For SiC (wurtzite), I searched for the biaxial strain in the (0001) plane that gives a density of 3.31 g/cm³, within 0.01 g/cm³. The runs used r2SCAN in the unnamed code. Any run would have to use one of -1.5, -0.75, 0, +0.75 and +1.5 %.

At 0 %, the first result is 3.22 g/cm³.

The current value is too low. The relevant fact here is that stretching a crystal usually lowers its density. Following it, the next setting is −1.5 %. That run gives 3.31 g/cm³.

That is within the tolerance, so the search stops here.